For GaP (zinc blende), the pressure giving a density of 4.257 g/cm³ within 0.020 g/cm³ is located by calculations with LDA in GPAW 26.7.0. Calculations are available only at the following settings: 0, 2, 4 and 8 GPa.

At 0 GPa, the first run yields 4.165 g/cm³. It is known that pressure raises the density. As the value was too low, the search moved to 4 GPa, and the result was 4.333 g/cm³. A straight line through the last two runs reaches the target at about 2.2 GPa. The nearest available setting is 2 GPa, which gives 4.252 g/cm³. This lies within the tolerance of the target value, and the search ends here.